**Searching crystals that contain aluminium for a given mean nearest-neighbour distance**

Problem: find a crystal among 8 crystals that contain aluminium with a mean nearest-neighbour distance of 2.71 Å, within 0.03 Å. Method: calculate the mean nearest-neighbour distance with r2SCAN in VASP 6.6.1, candidate by candidate.

We already know the mean atomic mass of each candidate. The values are these:

```
candidate     structure  mean atomic mass (u)
Al2InSb3          I-4m2                 89.01
Al3Co2Ru         P4/mmm                 49.98
AlGaSbAs     I2_12_12_1                 73.35
AlIn3P2O10           P1                 37.09
YSc2AlN4           Pmm2                 32.73
Al4GaIn3N8           Cm                 39.64
Al5Ga3Sb7As          P1                 79.46
Al4B2O               Cm                 20.79
```

Among crystals that contain aluminium, a higher mean atomic mass mostly goes with a larger mean nearest-neighbour distance, according to earlier results. We use this to choose the next candidate.

We begin with YSc2AlN4. Its mean nearest-neighbour distance comes out as 2.21 Å.

This is too low, so the next candidate should have a higher mean atomic mass: AlGaSbAs, with 73.35 u. It gives 2.52 Å.

To bring the value up, we pick a crystal whose mean atomic mass is higher: Al2InSb3, at 89.01 u. The result is 2.71 Å.

No further crystals need to be checked, since this one is within the tolerance of the target.